Which of 12 crystals that contain indium has a mean nearest-neighbour distance of 2.695 Å, within 0.030 Å? The mean nearest-neighbour distance is calculated for one candidate at a time with PET-MAD-S 1.6 in UPET 0.3.1.

Known values of mean atomic mass for the candidates are listed in the following table.

```
candidate,structure,mean atomic mass (u)
AlInS3,R32,47.60
AlInAs2,I-42d,72.91
AlGa2In3AsN5,P3m1,54.65
In5Ni2AuPd2,Pm,110.13
AlGa2InSb4,Pm,96.04
InAu,P4/nmm,155.89
Al3In3Sb5P,P3m1,88.77
InSe,wurtzite,96.90
Al2Ga3InN6,Pm,38.50
LiInAg2,Heusler,84.38
In2AsP,Pca2_1,83.88
Sc2In2P3F3,C2,46.95
```

The selection is guided by a trend seen in earlier results for crystals that contain indium: those with a higher mean atomic mass tend to have a larger mean nearest-neighbour distance.

AlInAs2 is calculated first. Its mean nearest-neighbour distance is 2.506 Å.

The result is too low, so a crystal with a higher mean atomic mass is taken next: InSe, with a mean atomic mass of 96.90 u. It gives 2.762 Å.

On a linear estimate from the last two results, a mean atomic mass of roughly 90.62 u is required. The nearest remaining candidate is Al3In3Sb5P, at 88.77 u, which yields 2.669 Å.

With this result inside the tolerance, the crystal is identified and the search stops.